Worked exercise: searching crystals of space group Fm-3m for a given volume per atom

Which of 14 crystals of space group Fm-3m has a volume per atom of 41.3 Å³, within 1.0 Å³? The volume per atom is calculated with PBE in VASP 6.6.1, one candidate at a time. To guide the search, we use the mean atomic mass of each candidate, which is already available:

| candidate | mean atomic mass (u) |
|---|---|
| TiC3 | 21 |
| CsBa3 | 136 |
| PtH6C2 | 25 |
| Rb2TlNiF6 | 55 |
| Ga2PtF6 | 50 |
| Y2WC6 | 48 |
| Pt6IrGe | 179 |
| Ta3Cu | 152 |
| MoBi3 | 181 |
| K3Pd | 56 |
| Te7Se | 122 |
| OsSi3 | 69 |
| HfTi2B6 | 38 |
| CaH8 | 5 |

We can be guided by a trend seen before in crystals of space group Fm-3m: those with a higher mean atomic mass mostly have a larger volume per atom.

Our first choice is CsBa3, which gives 71.4 Å³. We are above the target, so we move to PtH6C2, with a lower mean atomic mass of 25 u. Its result is 5.5 Å³. Drawing a straight line through the last two points, we expect the target near a mean atomic mass of 85 u. The closest remaining candidate is OsSi3, at 69 u, which yields 13.7 Å³. The value falls short, which points to a crystal with a higher mean atomic mass. For Te7Se (mean atomic mass 122 u) the calculation yields 27.2 Å³. Let us take stock. The rule behind the search, applied to the results we have, says the wanted crystal should have a mean atomic mass from 122 u to 136 u. Checking the untried candidates shows that none has a value there. The search therefore finishes without a match, and the closest result is still Te7Se's, at 27.2 Å³.